This search aims to find which of 10 crystals that contain gallium reaches a band gap of 4.29 eV, to within 0.20 eV. The calculations use HSE06 in the unnamed plane-wave code, one crystal after another. The structures themselves were not optimized in this step but had already been relaxed with PBEsol.

What is known beforehand is the mean atomic mass of each crystal, listed in the table below.

```
candidate,mean atomic mass (u)
Ga2HgSe2 (C2/m),99.60
AlGa2As2N (P3m1),55.05
Mn2GaCo (F-43m),59.63
LaAl2GaO6 (R3),35.86
Sc2GaIn2N5 (R3m),45.93
YGaO3 (R32),41.33
GaFe2BiO6 (R3),48.64
GaIn3Sb3N (Pm),99.18
Al2Ga4SbP2N3 (Pm),46.55
AlGa4As3P2 (I-4m2),59.26
```

Earlier results for crystals that contain gallium offer a useful guide: among them, a higher mean atomic mass mostly goes with a smaller band gap. That pattern shapes the choice of which candidate to try.

1. The search starts with AlGa2As2N, which gives 0.00 eV.
2. Being too low, the result points towards a lower mean atomic mass, so LaAl2GaO6 is tried next. Its mean atomic mass is 35.86 u, and it yields 5.72 eV.
3. Following a straight line through the last two points leads to a mean atomic mass of about 40.66 u. The best match left is YGaO3, with 41.33 u, and the calculation returns 4.96 eV.
4. A straight line through the last two results puts the target at a mean atomic mass of about 46.15 u. Of the crystals left, Sc2GaIn2N5 comes closest with 45.93 u, and it gives 2.15 eV.

After four runs, the search ends without a match. Judging by the results gathered so far and the rule that steered the search, the crystal we are looking for should have its mean atomic mass somewhere between 41.33 u and 45.93 u, yet none of the candidates still untried falls in that window. The nearest result came from YGaO3, at 4.96 eV.